Finding the biaxial strain in the (100) plane that gives WSiGe (I4mm) a target volume per atom

For WSiGe (I4mm), the biaxial strain in the (100) plane is sought at which the volume per atom comes to 14.34 Å³ (within 0.02 Å³). Calculations with PET-MAD-S 1.6 in UPET were used for this. The available settings are limited to 0, +0.75, +1.5 and +2.25 %.

Starting at 0 %, the result is 14.18 Å³. The value so far is too low. Since stretching a crystal usually gives it more volume, the next run uses +1.5 %, which gives 14.49 Å³. A straight line through the last two runs reaches the target at about +0.77 %. The nearest available setting is +0.75 %, which gives 14.33 Å³. The result is close enough to the target of 14.34 Å³, and three runs were needed in total.